The question is this. At what pressure does the lattice parameter a of Ta2Nb2CN3 (I4/mmm) reach 4.3998 Å, within 0.0030 Å? We answer it with CHGNet 0.3.0 calculations in the chgnet package. Bear in mind that the runs are limited to 0, 2.5, 5, 7.5 and 10 GPa.

The first run is at 0 GPa. It gives 4.4652 Å. So far the value is too high. Since pressure usually shortens the lattice parameters, the search moves to 5 GPa. The result is 4.4314 Å. A linear estimate from the last two points puts the target near 9.7 GPa. We run at 10 GPa, the closest setting on offer, and get 4.4013 Å. The target is met, so the search finishes.

The runs above are summarised in the table that follows, in the order in which they were made.

| pressure (GPa) | a (Å) |
|---|---|
| 0 | 4.4652 |
| 5 | 4.4314 |
| 10 | 4.4013 |